## Screening films with (100) faces that contain arsenic for a specified band gap

Problem: 13 films with (100) faces that contain arsenic are candidates for a band gap of 1.03 eV, within 0.05 eV. We calculate them one by one with PBEsol in GPAW 26.7.0. Start from mean nearest-neighbour distance, known for each candidate from earlier calculations.

```
candidate	crystal structure	film	mean nearest-neighbour distance (Å)
Al2GaAs3(100)	I-4m2	8.0 Å	2.443
Ga5SbAs4(100)	Imm2	8.1 Å	2.469
Zr4As4C(100)	I4/mmm	7.0 Å	2.454
Mo2AsP(100)	Pmn2_1	9.8 Å	2.421
GaMoAs(100)	I4mm	8.2 Å	2.606
AlGa2As3(100)	Imm2	6.0 Å	2.455
SrAg2As2(100)	P4/nmm	8.8 Å	2.737
Al5As4P(100)	Imm2	8.0 Å	2.403
Ga2AsCl(100)	Pmn2_1	6.0 Å	2.342
Al3AsP2(100)	Imm2	7.8 Å	2.357
TaAs2(100)	C2/m	8.1 Å	2.607
BaPd2As2(100)	I4/mmm	8.9 Å	2.631
In3SbAsP(100)	Imm2	8.7 Å	2.610
```

Guide: in earlier results for films with (100) faces that contain arsenic, the band gap is mostly smaller where the mean nearest-neighbour distance is larger.

We start with Ga5SbAs4(100): 0.89 eV.

Too low, so the next pick has a smaller mean nearest-neighbour distance: Al2GaAs3(100), 2.443 Å, giving 1.01 eV.

This is the one looked for. It agrees with 1.03 eV within the tolerance.